The question is which of 11 crystals that contain phosphorus has a minimum direct gap of 0.30 eV, within 0.07 eV. We calculate the minimum direct gap for one candidate at a time, with PBE in GPAW 26.7.0. We took the crystal structures from an earlier relaxation with PBEsol. For every candidate, the mean atomic mass is known beforehand. It is given in the following table.

```
candidate	mean atomic mass (u)
Al3AsP2 (Cc)	36.3
LiZnPS4 (I-4)	33.1
GaIn2P3 (I-4m2)	65.4
Ga2AsP (C2/m)	61.3
Ga4SbAs2P3 (Cm)	64.3
AlGaSbP (Pmm2)	62.4
Ga4AsP3 (Amm2)	55.8
Ga4Sb2AsP (Cm)	78.5
Al4GaP5 (I-4)	33.3
Al2BP3 (I-4m2)	26.3
AlGaTlP3 (Imm2)	65.7
```

Earlier results for crystals that contain phosphorus show that those with a higher mean atomic mass mostly have a smaller minimum direct gap. This guides the choice of the next candidate.

1. We start with Ga4AsP3 and obtain a minimum direct gap of 1.38 eV.
2. That is too high, so a crystal with a higher mean atomic mass is next: Ga4Sb2AsP, with a mean atomic mass of 78.5 u. It gives 0.26 eV.

The search is complete: this is the crystal we were after, found after two runs.